## Control of the band gap of Bi2TeSeS (R3m) by biaxial strain in the (0001) plane

We sought the biaxial strain in the (0001) plane at which the band gap of Bi2TeSeS (R3m) reaches 0.22 eV, within 0.01 eV, using PBE+D3(BJ) calculations in CP2K 2026.2. Only the settings -1, -0.5, 0, +0.5 and +1 % can be computed.

A first calculation at -1 % yielded 0.26 eV.

The search began at an extreme setting. That run gave a value above the target. All remaining candidates therefore lie on one side. The next run, at -0.5 %, gives 0.23 eV.

This meets the tolerance. In total, the search required two runs.